A mean nearest-neighbour distance of 2.12 Å, within 0.03 Å, is the target for a search among 10 crystals that contain tantalum. Each candidate is calculated in turn with SevenNet-l3i5 in SevenNet 0.13.0.

Known values of mean atomic mass for all candidates are given in the following table.

| candidate | mean atomic mass (u) |
|---|---|
| Hf2TaNb2C5 (R3m) | 78.4 |
| TaNbSe5 (P2/m) | 95.5 |
| RbTaO3 (Amm2) | 62.9 |
| Ta3Al3N8 (P-6) | 52.6 |
| TaMo3 (Immm) | 117.2 |
| TaIn2Ni (I4/mmm) | 117.3 |
| TaAl (P-3m1) | 104.0 |
| TaNi3 (I4/mmm) | 89.3 |
| LaYTaNbO8 (P2) | 52.5 |
| Zr3Ta2C5 (P-6m2) | 69.6 |

A trend is known from earlier results for crystals that contain tantalum: a higher mean atomic mass mostly goes with a larger mean nearest-neighbour distance. It is applied here to guide the choice. The first candidate is TaNi3, with a calculated mean nearest-neighbour distance of 2.57 Å. With the result too high, Ta3Al3N8 is calculated next, as its mean atomic mass of 52.6 u is lower. The value obtained is 1.88 Å. From a straight line through the two most recent points, a mean atomic mass of about 65.4 u is expected to meet the target. Among those left, RbTaO3 (62.9 u) is nearest, and its result is 2.13 Å. The crystal sought is thereby found, and no further candidates are examined.